A search through crystals of space group Pmm2 for a given mean nearest-neighbour distance

Which of 11 crystals of space group Pmm2 has a mean nearest-neighbour distance of 1.9998 Å, within 0.0300 Å? To find out, the mean nearest-neighbour distance is calculated with r2SCAN in VASP, one candidate at a time. For every candidate, the mean atomic mass is known in advance and given in the following table.

| candidate | mean atomic mass (u) |
|---|---|
| AlIn2BAs4 | 70.89 |
| Mg8Te7Se | 72.91 |
| Zr3TiO8 | 37.46 |
| Al2In2Sb3As | 90.48 |
| HfTi6TaSi8 | 54.46 |
| GeSn6C5 | 70.41 |
| CoNiAsP | 55.88 |
| In4As3P | 89.38 |
| AlIn5As6 | 87.55 |
| ZrHfSn2O6 | 60.31 |
| Ag5AuSn2 | 121.72 |

Past results for crystals of space group Pmm2 suggest that a higher mean atomic mass mostly comes with a larger mean nearest-neighbour distance. The search leans on that tendency when picking candidates.

First in line is AlIn5As6, with a calculated mean nearest-neighbour distance of 2.5789 Å. The value lies above the target. A lower mean atomic mass is needed, and Zr3TiO8, with 37.46 u, gives 2.0010 Å. With that, the target of 1.9998 Å is met within the tolerance, and the search has found its crystal after two runs.